Search for the biaxial strain in the (11-20) plane that gives Cu5AuI6 (P3m1) the wanted density

The aim is to find the biaxial strain in the (11-20) plane at which Cu5AuI6 (P3m1) has a density of 5.946 g/cm³ (within 0.010 g/cm³), using MACE-MPA-0 calculations carried out with MACE. Runs are restricted to -2, -1, 0, +1 and +2 %.

At 0 %, the initial value is 6.058 g/cm³. So far the result is too high, and stretching a crystal usually lowers its density. The search therefore moves to +2 %, where the value is 5.949 g/cm³. The result meets the target of 5.946 g/cm³ within the tolerance, which ends the search.